### On the dependence of the mean nearest-neighbour distance of LiZrNbAg (Pmm2) on biaxial strain in the (100) plane

The aim is to find, by calculation with PBE in the unnamed plane-wave code, the biaxial strain in the (100) plane for which the mean nearest-neighbour distance of LiZrNbAg (Pmm2) equals 2.702 Å within 0.001 Å. Calculations are available at -1, 0, +1 and +2 % and at no other settings.

The search opens with a run at 0 %, which gives 2.693 Å. The value so far is too low. Since stretching a crystal usually moves its atoms apart, the next setting is +1 %, which gives 2.697 Å. According to a straight line through the two most recent results, the target lies at about +2.2 %. Since the nearest setting available is +2 %, the next run is made there and gives 2.702 Å. That is close enough to the target of 2.702 Å, so no further run is needed.